The task is to find, among 14 crystals that contain aluminium, a crystal whose formation energy is -0.46 eV/atom within 0.04 eV/atom. I run PET-OMAD-S in UPET for one candidate after another. From earlier calculations I already know the volume per atom of every candidate:

| candidate | volume per atom (Å³) |
|---|---|
| Al2Pd (antifluorite) | 17.026 |
| AlGa2As3 (I-4m2) | 22.797 |
| AlIn4N5 (R3m) | 14.490 |
| Al2GaAsP2 (Imm2) | 21.137 |
| Al4Cu2AsPSe4 (C222) | 21.362 |
| Al4Sb3As (P3m1) | 27.500 |
| AlRe2 (I4/mmm) | 14.099 |
| Al5InN6 (C2/m) | 9.026 |
| AlGaSbAs (I2_12_12_1) | 25.648 |
| LuAlSn (Imma) | 21.882 |
| Al2GaN3 (P3m1) | 10.790 |
| Y2ScAlGaN5 (Cm) | 11.698 |
| Al3In2As3P2 (R3m) | 23.871 |
| AlGaIn2Te4 (I222) | 28.255 |

For crystals that contain aluminium, a larger volume per atom has mostly gone with a higher formation energy in earlier results, and this guides my choice.

Starting with Y2ScAlGaN5, I find -1.31 eV/atom. I need a higher value, so I go to a crystal with a larger volume per atom. For AlGaSbAs, with 25.648 Å³, I get -0.23 eV/atom. I draw a straight line through the last two points and read off a volume per atom of about 22.677 Å³. Among those left, AlGa2As3 (22.797 Å³) is nearest, and I get -0.35 eV/atom. A straight line through the last two results puts the target at a volume per atom of about 20.184 Å³. Of the candidates left, Al2GaAsP2 comes nearest (21.137 Å³), and it gives -0.47 eV/atom. Al2GaAsP2 meets the target with -0.47 eV/atom, after four runs.